The biaxial strain in the (10-10) plane at which HfTaC2 (R-3m) reaches the target density

The aim is to find the biaxial strain in the (10-10) plane at which HfTaC2 (R-3m) has a density of 13.88 g/cm³, to within 0.03 g/cm³. Each run uses PET-OMat-S in UPET. The accessible settings are limited to -3, -2, -1 and 0 %.

Starting at -1 %, the calculation returns 13.67 g/cm³. So far the result is too low. It is known that stretching a crystal usually lowers its density. The search therefore moves to -3 %, which gives 14.07 g/cm³.

By a linear estimate from the two most recent runs, the target lies at about -2.1 %. At -2 %, the nearest available setting, the result is 13.87 g/cm³. This is within the tolerance, and the search ends.